Using r2SCAN+rVV10 in the unnamed code, we search for the thickness of a film with (11-20) faces that brings the mean nearest-neighbour distance of CaClF (P6_3/mmc) to 2.374 Å, accepting any result within 0.001 Å. Only the settings 3.9, 5.9, 7.9 and 9.8 Å are available for runs.

The search begins at 7.9 Å, with a result of 2.407 Å. That is too high, and one run does not tell us which way to go, so we made a second run at 5.9 Å. It gives 2.374 Å. That meets the target of 2.374 Å within the tolerance, which ends the search after two runs.